Sought: the pressure at which the mean nearest-neighbour distance of ScInN2 (R-3m) reaches 2.241 Å, within 0.001 Å. This is answered by calculations with PET-MAD-S 1.6 in UPET. Runs are restricted to the settings 0, 2, 4 and 8 GPa.

The first run is made at 0 GPa. Result: 2.269 Å. The value so far is too high. Since pressure usually brings the atoms closer together, 2 GPa was run next. It gave 2.261 Å. A straight line through the two latest results meets the target at about 7.0 GPa. The setting 8 GPa is taken as nearest and gives 2.241 Å. With this, the target of 2.241 Å is matched within the tolerance. The search ends here.

The table below lists the runs described above, in the sequence in which they were performed.

| pressure (GPa) | mean nearest-neighbour distance (Å) |
|---|---|
| 0 | 2.269 |
| 2 | 2.261 |
| 8 | 2.241 |